The question is which of 10 crystals that contain silicon has a density equal to 7.33 g/cm³ to within 0.10 g/cm³. Candidates are calculated one after another with PET-OMAD-S, using UPET 0.3.1.

For guidance, the previously known mean atomic mass of each candidate is listed.

```
candidate          mean atomic mass (u)
Ti3TaSi3Ge (Pm)                      60
Cr2MoSi6 (C222)                      41
Si7Sn5 (Cm)                          66
TiTa2WSi4 (Pmm2)                     88
Zr3HfSi3Ge (Pm)                      76
ZrTaMo2Si8 (C222)                    57
SiGe (Pmma)                          50
Mg2In2CdSiO8 (Cm)                    39
MoSiC2 (P6_3mc)                      37
Nb2MoSi4Ge2 (Cm)                     60
```

Earlier results for crystals that contain silicon show that those with a higher mean atomic mass mostly have a higher density. This guides the choice of candidates.

Run 1, Si7Sn5: 4.30 g/cm³. Since the value falls short of the target, the search moves to a higher mean atomic mass. TiTa2WSi4, at 88 u, gives 9.75 g/cm³. Linear estimate: target at mean atomic mass ≈ 78 u. Nearest remaining candidate: Zr3HfSi3Ge, mean atomic mass 76 u. Result: 7.27 g/cm³. This crystal meets the criterion, which concludes the search.